An ionisation energy of 8.0 eV, within 0.2 eV, is sought among 9 films with (110) faces, calculating the candidates one by one with PBEsol in VASP. For each candidate the band gap is known from earlier calculations and appears in the following table.

\begin{tabular}{lrrr}
\hline
candidate & crystal structure & film & band gap (eV) \\
\hline
LiInSe2(110) & I-42d & 8.4 Å & 1.85 \\
SnSeS(110) & I4\_1md & 5.3 Å & 0.78 \\
Ga2SeS(110) & Pmn2\_1 & 10.4 Å & 1.39 \\
TaGaO4(110) & I4\_1/amd & 4.5 Å & 2.52 \\
SrTe(110) & rock salt & 7.0 Å & 0.97 \\
YScInN3(110) & I4mm & 7.0 Å & 0.86 \\
Zn2SiO4(110) & I-42d & 5.0 Å & 2.78 \\
TaBO4(110) & I4\_1/amd & 8.8 Å & 3.34 \\
ZnCdTe2(110) & – & 9 Å, Te at the surface & 1.61 \\
\hline
\end{tabular}

In films with (110) faces, as earlier results show, the ionisation energy mostly rises with the band gap, being higher where the band gap is larger, and the choice follows this.

The first candidate is SrTe(110), with an ionisation energy of 3.8 eV. The result is too low, which points to a larger band gap. The next candidate is therefore TaBO4(110), with a band gap of 3.34 eV, and it gives 8.0 eV. This is the crystal in question, and no further candidates need be examined.